This search covers 14 crystals that contain manganese. The goal is a maximum lasting d-shell moment of 4.93 μB within 0.10 μB, and candidates are calculated one after another using PBEsol+DMFT in w2dynamics 1.1.5 on the bands of Quantum ESPRESSO 7.5. The structures used here were first relaxed with r2SCAN. The tabulated values were then calculated on those fixed structures. The calculations assume a paramagnet at 600 K.

Previous calculations provide the maximum instantaneous d-shell moment for every candidate:

```
candidate	structure	max. instantaneous moment of a d shell (μB)
MnGa4Ir3	Im-3m	2.5
Mn4Co8Pb3Sb	Pm-3m	3.8
CaMnO2	Pmmn	4.9
MnAl2	P4/mmm	2.3
Mn2AlCo4Ge	P4/mmm	3.6
Mn3Pb	P4mm	3.8
Mn3CdGe2	P6/mmm	3.2
MnO	wurtzite	4.8
LaMnO3	R-3c	4.0
Mn3Ga	Cu3Au type	3.4
MnIn2	P4/mmm	3.4
MnCoGe	P6_3/mmc	3.4
TiMnInPt	F-43m	3.5
MnBe3Se4	P-43m	4.8
```

Among crystals that contain manganese, a larger maximum instantaneous d-shell moment has mostly gone with a larger maximum lasting d-shell moment in earlier results, and this guides which candidate to try next.

The calculation for Mn3Pb, our first candidate, returns 3.68 μB. To bring the value up toward the target, we try a larger maximum instantaneous d-shell moment. MnO, at 4.8 μB, gives 4.83 μB. That meets the requirement, and this crystal is the one the search was after. The search took two runs.